Calculations with MACE-MPA-0 in MACE 0.3.16 locate the biaxial strain in the (001) plane that brings the density of MnFeNi6 (P4/mmm) to 8.576 g/cm³, within 0.009 g/cm³. The runs are restricted to -0.8, 0, +0.8 and +1.6 %.

A first calculation at 0 % yields 8.511 g/cm³. It is known that stretching a crystal usually lowers its density. As the value obtained so far is too low, −0.8 % is chosen next and yields 8.575 g/cm³. The target of 8.576 g/cm³ is thus met within the tolerance.